For MgCdTeS (R3m), I want the biaxial strain in the (10-10) plane that puts the minimum direct gap at 0.546 eV, within 0.020 eV. The runs use PBEsol in Quantum ESPRESSO. The crystal structures had been relaxed with PBE before these calculations. The available settings are 0, +1, +2 and +3 %, and I have no runs between them.

I start at 0 %, which gives 0.660 eV.

At the extreme setting used first, the computed value is too high. The remaining settings lie on a single side, and +1 % is taken next. It gives 0.556 eV. It meets the target of 0.546 eV within the tolerance, so I made no further runs.